## Selecting from crystals that contain zinc by maximum atomic spin moment

The question here is which of the 13 crystals that contain zinc comes to a maximum atomic spin moment of 3.81 μB, to within 0.20 μB. Calculations are done one candidate at a time, with PBE+U in VASP.

Earlier calculations give the following values of volume per atom for the candidates:

| candidate | structure | volume per atom (Å³) |
|---|---|---|
| CaEu2Zn8 | Immm | 22.16 |
| Zn2FeAgF7 | Imma | 13.12 |
| VZn4BiO8 | C2/m | 12.23 |
| Zn2CrAs2O9 | P1 | 14.73 |
| SrGd2ZnSe5 | I4/mcm | 25.50 |
| Ca3ZnCrO6 | R-3c | 12.03 |
| Li2ZnCrF7 | Ima2 | 12.59 |
| GdZn6Cu2Ir4 | Immm | 15.69 |
| Li2V3ZnO8 | P31c | 10.55 |
| Mn2Zn2OF6 | Fd-3m | 12.49 |
| Gd6Zn16Cu7 | I-42m | 17.30 |
| Ta2Zn2NiO8 | C2/c | 11.53 |
| EuZn4Be4Al4 | C2/m | 15.46 |

The choice was guided by earlier results for crystals that contain zinc: where the volume per atom is larger, the maximum atomic spin moment is mostly larger as well.

The first candidate is SrGd2ZnSe5, with a maximum atomic spin moment of 6.88 μB. With the result too high, the next choice is CaEu2Zn8, which has a smaller volume per atom (22.16 Å³). The calculation gives 6.75 μB. As the result exceeds the target, the next candidate has a smaller volume per atom. Gd6Zn16Cu7 (17.30 Å³) yields 6.97 μB. Contrary to the rule of thumb, Gd6Zn16Cu7 ended up further from the target. Evidently volume per atom is not all that counts. The search goes on. To bring the value down, a candidate with a smaller volume per atom is needed. Ta2Zn2NiO8, whose volume per atom is 11.53 Å³, gives 1.80 μB. Taking the last two results as points on a straight line places the target at a volume per atom near 13.77 Å³. With 13.12 Å³, Zn2FeAgF7 is the nearest remaining candidate. It gives 3.80 μB. That matches 3.81 μB closely enough, so the search stops after five runs.